# Selection among crystals of three elements by effective hole mass

Candidates: 12 crystals of three elements. The effective hole mass of each is calculated in turn with r2SCAN+D4 in VASP until one reaches 0.54 mₑ within 0.03 mₑ. The crystal structures were relaxed beforehand with a different method, PBEsol.

Candidate minimum direct gaps from earlier calculations are tabulated below.

| candidate | minimum direct gap (eV) |
|---|---|
| La2MgO4 (I4/mmm) | 3.0 |
| AlGa2N3 (Imm2) | 3.0 |
| InAlN2 (R3m) | 1.3 |
| Cu3AgO2 (R-3m) | 1.0 |
| CsAuCl3 (I4/mmm) | 0.7 |
| Cu3AuO2 (R-3m) | 0.6 |
| Al4AsP3 (R3m) | 2.6 |
| CsInO2 (P6_3/mmc) | 2.7 |
| AlB2N3 (Imm2) | 3.8 |
| GaAlN2 (R3m) | 3.2 |
| NaCu3O2 (R-3m) | 1.5 |
| Al2In3P5 (I-4m2) | 1.7 |

Among crystals of three elements, minimum direct gap and effective hole mass mostly rise together in earlier results: a larger minimum direct gap goes with a larger effective hole mass. The search uses this.

Candidate 1: AlB2N3. Result: 0.74 mₑ. The last value is too high. Moving to a smaller minimum direct gap, the next candidate is GaAlN2, with 3.2 eV. It gives 0.53 mₑ. The target of 0.54 mₑ is met by this crystal, and the search stops here.